Which of the 9 crystals of three elements has a maximum atomic spin moment of 1.246 μB, within 0.100 μB, is found by calculating candidates in turn with HISS in the unnamed plane-wave code. The following table lists the density of states near the Fermi level of each candidate, known from earlier calculations.

| candidate | structure | DOS within 0.2 eV of the Fermi level (states/eV per atom) |
|---|---|---|
| TiAlAg2 | P4/mmm | 0.34 |
| TiAlCu2 | P4/mmm | 0.36 |
| NiAgO2 | R-3m | 0.27 |
| VSnO2 | R-3m | 0.10 |
| Fe2NiPt5 | I4/mmm | 0.29 |
| MnAlCu2 | Heusler | 0.26 |
| Mn2SiGe | P2_1 | 0.26 |
| VPbO2 | R-3m | 0.08 |
| MnAlNi2 | Heusler | 0.10 |

In earlier results for crystals of three elements, the density of states near the Fermi level and the maximum atomic spin moment mostly move in opposite directions: a higher density of states near the Fermi level, a smaller maximum atomic spin moment. This trend guides the search among the candidates. We start with MnAlCu2. The result is 4.414 μB. To lower the result, TiAlCu2 is taken next, with a higher density of states near the Fermi level of 0.36 states/eV per atom. It gives 0.895 μB. From the last two results, a straight line places the target near a density of states near the Fermi level of 0.35 states/eV per atom. Nearest among those left: TiAlAg2 (0.34 states/eV per atom). Result: 1.223 μB. This crystal meets the target 1.246 μB within the tolerance, so it is the one sought. The search ends after three runs.